Calculations with PET-MAD-S 1.6 in UPET are used to find the biaxial strain in the (0001) plane that brings the volume per atom of CuSe (P6_3/mmc) to 20.67 Å³, within 0.06 Å³. Calculations are available only at the following settings: 0, +1, +2 and +3 %.

At 0 %, the first run yields 19.93 Å³. The result is too low, and because stretching a crystal usually gives it more volume, the next setting is +1 %. It yields 20.23 Å³.

Drawing a straight line through the last two results puts the target near +2.5 %. At +2 %, the nearest setting, the value is 20.53 Å³. The last step fell short of the target, so the search continues to +3 %, which gives 20.83 Å³. Between the adjacent settings +2 % and +3 % the result passes through 20.67 Å³, but neither setting gives a value within the tolerance. The best available choice is +2 %, at 20.53 Å³. The target would be reached at about +2.5 % on a straight line between the two results.